Among 12 crystals of three elements, I searched for one with an elastic constant C44 of 46 GPa, to within 3 GPa, calculating candidates one by one with AM05 in Quantum ESPRESSO 7.5.

The mean nearest-neighbour distance of each candidate is known from earlier calculations:

| candidate | structure | mean nearest-neighbour distance (Å) |
|---|---|---|
| Li2AlPd | F-43m | 2.62 |
| CsGeBr3 | cubic perovskite | 2.99 |
| VFeP | half-Heusler | 2.28 |
| CsGeCl3 | cubic perovskite | 2.85 |
| CaLiP | P-62m | 2.74 |
| VFeBi | half-Heusler | 2.53 |
| LuYO3 | P3m1 | 2.22 |
| Li2AlPt | F-43m | 2.59 |
| ZrCoAs | half-Heusler | 2.50 |
| MgCdTe2 | P-4m2 | 2.81 |
| CsGeI3 | cubic perovskite | 3.19 |
| MgCdSe2 | P-4m2 | 2.60 |

For crystals of three elements, earlier results suggest that the elastic constant C44 is mostly lower when the mean nearest-neighbour distance is larger. I pick the next candidate with this in mind.

The first candidate is VFeP, and its elastic constant C44 comes out as 130 GPa. Too high, so I move to a larger mean nearest-neighbour distance and pick CsGeBr3 (2.99 Å). The result is 10 GPa. Drawing a straight line through the two most recent results, the target corresponds to a mean nearest-neighbour distance of roughly 2.78 Å. Of the candidates left, MgCdTe2 (2.81 Å) is nearest, and its result is 18 GPa. The result is too low. Next is ZrCoAs, whose mean nearest-neighbour distance is smaller at 2.50 Å, and it gives 84 GPa. To bring the value down I go to a larger mean nearest-neighbour distance: CaLiP at 2.74 Å gives 51 GPa. After five runs, I have not found a suitable crystal. The results and the search rule place the wanted mean nearest-neighbour distance between 2.74 Å and 2.81 Å, and no remaining candidate lies there. CaLiP came closest, with 51 GPa.